## Finding the share of Rb replaced by Cs that gives RbF (rock salt) a chosen density

For RbF (rock salt), I searched for the share of Rb replaced by Cs that gives a density of 4.13 g/cm³ within 0.04 g/cm³, using calculations with PBEsol in Quantum ESPRESSO 7.5. The settings available to me were 0, 25, 50, 75 and 100 %, and no others.

The first calculation was at 50 %, and the result was 4.37 g/cm³.

The first result was too high. To see which direction would bring it down, I also calculated at 0 % and got 3.93 g/cm³.

From a linear estimate based on the last two runs, the target should be at about 23 %. I ran the closest available setting, 25 %, and got 4.15 g/cm³.

That is close enough to the target of 4.13 g/cm³, and the search ended after three runs.

All of the runs from this section are summarised below in the order they were made.

```
share replaced (%)  density (g/cm³)
50                             4.37
0                              3.93
25                             4.15
```